The aim is to find, among 14 crystals that contain beryllium, a crystal whose volume per atom is 10.76 Å³ to within 0.60 Å³. The volume per atom was computed with PBE in VASP 6.6.1, one candidate at a time. The following table gives the known mean atomic mass of each candidate.

| candidate | mean atomic mass (u) |
|---|---|
| Cs2Be (antifluorite) | 92 |
| Be3CdS2 (R-3m) | 34 |
| Be4S (R-3m) | 14 |
| Be3B (P-6m2) | 9 |
| Be2Se (I4/mmm) | 32 |
| BeCdTeSe (P4/mmm) | 82 |
| Be4Te (P6/mmm) | 33 |
| BeH (zinc blende) | 5 |
| Be2SbP3 (P-3m1) | 39 |
| LaBe2 (Pmmn) | 52 |
| Be3Se2S (Imm2) | 36 |
| Be2Sb (P6/mmm) | 47 |
| NaBe4 (P-3m1) | 12 |
| Mg3Be (P1) | 20 |

Among crystals that contain beryllium, a higher mean atomic mass mostly goes with a larger volume per atom, according to earlier results. This guides which candidate to try next.

Starting with Cs2Be, we obtain a volume per atom of 62.23 Å³. This is too high, so the next candidate should have a lower mean atomic mass. We chose BeH, with a mean atomic mass of 5 u, which gives 6.11 Å³. A linear estimate from the last two results places the target near a mean atomic mass of 12 u. The closest remaining candidate is NaBe4, at 12 u, which gives 10.56 Å³. With this result, the crystal is identified after three runs.